Finding the biaxial strain in the (11-20) plane that gives MgZnCdO3 (P-3m1) the wanted in-plane stress

I looked for the biaxial strain in the (11-20) plane that brings the in-plane stress of MgZnCdO3 (P-3m1) to 5.4 GPa, within 0.6 GPa, using PBEsol in VASP. The calculations can only be done at -2, -1, +1 and +2 %. Any answer has to come from that set.

The first setting tried is -2 %, which gives -5.8 GPa.

As the value is too low and more stretching needs more tensile stress, the search shifts to -1 %. That run gave -2.8 GPa.

Going by a straight line through the previous two points, the target should be near +1.7 %. At +2 %, the nearest setting on offer, the result is 5.2 GPa.

That's within the tolerance, so the search is done.